### Screening sheets that contain selenium by their electron affinity

Calculations with HSE06@PBE in GPAW are used to identify which of 14 sheets that contain selenium reaches an electron affinity of 4.522 eV, within 0.060 eV, by taking the candidates one at a time. It should be kept in mind that the geometries come from a prior relaxation with PBE+D3(BJ). The table below lists, for each candidate, the band gap obtained in earlier calculations.

```json
[
  {"candidate": "Bi4Se3S3", "form": "single layer", "band gap (eV)": 1.470},
  {"candidate": "W2MoSe2S4", "form": "single layer", "band gap (eV)": 2.325},
  {"candidate": "ZrHfSeS3", "form": "single layer", "band gap (eV)": 1.714},
  {"candidate": "MoSe2", "form": "turned 180°, Se over Mo", "band gap (eV)": 1.589},
  {"candidate": "SnSe2", "form": "parallel, Se over Se", "band gap (eV)": 1.266},
  {"candidate": "Ga3SeS2", "form": "single layer", "band gap (eV)": 3.099},
  {"candidate": "In2Sb2Te3Se3", "form": "2 layers", "band gap (eV)": 0.727},
  {"candidate": "ZrHf3Se7S", "form": "single layer", "band gap (eV)": 1.312},
  {"candidate": "Re3Te2Se2Br", "form": "2 layers", "band gap (eV)": 1.294},
  {"candidate": "PtSe2", "form": "parallel, Se over Pt", "band gap (eV)": 1.029},
  {"candidate": "GaIn2Se2S", "form": "single layer", "band gap (eV)": 2.324},
  {"candidate": "InSe", "form": "turned 180°, Se over a hollow", "band gap (eV)": 1.554},
  {"candidate": "WSe2", "form": "3 layers", "band gap (eV)": 1.536},
  {"candidate": "Ga3Se2S", "form": "single layer", "band gap (eV)": 2.984}
]
```

In earlier results for sheets that contain selenium, a larger band gap has mostly been accompanied by a smaller electron affinity. We use this trend to decide which of the candidates to examine.

We start with MoSe2, for which the calculation gives 3.629 eV. Because the last value is too low, the next candidate should have a smaller band gap. In2Sb2Te3Se3, at 0.727 eV, is chosen and yields 4.775 eV. A linear estimate from the last two results places the target at a band gap of roughly 0.917 eV. Among those left, PtSe2, with 1.029 eV, is nearest, and its result is 4.363 eV. The results gathered so far, read alongside the rule that steered the search, point to a band gap somewhere between 0.727 eV and 1.029 eV for the crystal we are looking for. None of the remaining candidates lies in that range, so the search stops here. Of all the crystals computed, PtSe2 came nearest, at 4.363 eV.